Among 12 crystals of space group Cm, which one has a Debye temperature of 519.85 K, within 10.00 K? MACE-MPA-0 calculations in MACE are run for one candidate at a time.

Mean nearest-neighbour distance for each candidate, from earlier calculations:

| candidate | mean nearest-neighbour distance (Å) |
|---|---|
| TaNb2VC2 | 2.126 |
| Zr3Ti3MoN7 | 2.152 |
| TaNb2CoRu8 | 2.707 |
| MgZn3Cd2O6 | 2.029 |
| AlGa2In2Sb5 | 2.715 |
| CdPb3Te2Se2 | 3.050 |
| Mg3Zn3Al3GaO12 | 1.943 |
| ZrNb2WN4 | 2.186 |
| Ni7PtSi8 | 2.301 |
| AlIn5As6 | 2.594 |
| KZrTiBiO6 | 2.032 |
| Mg3PbTe2Se2 | 2.706 |

For crystals of space group Cm, earlier results indicate that the Debye temperature is mostly lower where the mean nearest-neighbour distance is larger. The search uses this to decide which candidate to try. The first candidate is TaNb2CoRu8. Its Debye temperature is 403.84 K. The result is below the target. Ni7PtSi8 has a smaller mean nearest-neighbour distance (2.301 Å) and is tried next. It gives 459.87 K. This is too low. The next candidate is Zr3Ti3MoN7, whose mean nearest-neighbour distance is smaller, at 2.152 Å. It gives 604.24 K. A straight line through the last two points meets the target near a mean nearest-neighbour distance of 2.239 Å. Among those left, ZrNb2WN4 is nearest with 2.186 Å. Its result is 523.95 K. This is the crystal searched for. The search ends.